At which strain along [0001] under uniaxial stress does MnGeO3 (R-3) reach a density of 5.34 g/cm³, within 0.01 g/cm³? This is determined by calculations with SevenNet-l3i5 in SevenNet 0.13.0. No runs are provided outside the set -3.6, -2.4, -1.2 and 0 %.

Run 1: -3.6 %, result 5.44 g/cm³. The current value is too high. Since stretching a crystal usually lowers its density, the next setting is -2.4 %, which gives 5.41 g/cm³. Fitting a straight line to the last two results puts the target near +0.4 %. The run at 0 %, the closest available setting, gives 5.34 g/cm³. This is within the tolerance, and the search ends.